## Search for the biaxial strain in the (001) plane that gives MnAl2O4 (spinel) a target mean nearest-neighbour distance

Target: a mean nearest-neighbour distance of 1.918 Å for MnAl2O4 (spinel), within 0.001 Å, reached by adjusting the biaxial strain in the (001) plane. Each run is a rigid-ion Morse calculation in LAMMPS. Runs are restricted to the settings -2.4, -1.6, -0.8 and 0 %.

The search begins at 0 %, which gives 1.935 Å. So far the result is too high. It is known that stretching a crystal usually moves its atoms apart. The next setting was therefore -1.6 %, which gave 1.918 Å. The target of 1.918 Å is met within the tolerance. The search is complete after two runs.